The question was at which biaxial strain in the (100) plane the volume per atom of ScAlN2 (P4/mmm) reached 10.054 Å³, within 0.020 Å³. We answered it with PBEsol calculations in the unnamed code. The available settings were -0.8, 0, +0.8 and +1.6 %. No others could be used.

The first run was at 0 %. It gave 9.915 Å³. Stretching a crystal usually gives it more volume. The value so far was too low, so this fixed the side to search. We ran +0.8 % and obtained 10.043 Å³. The result was close enough to the target of 10.054 Å³. The search ended after two runs.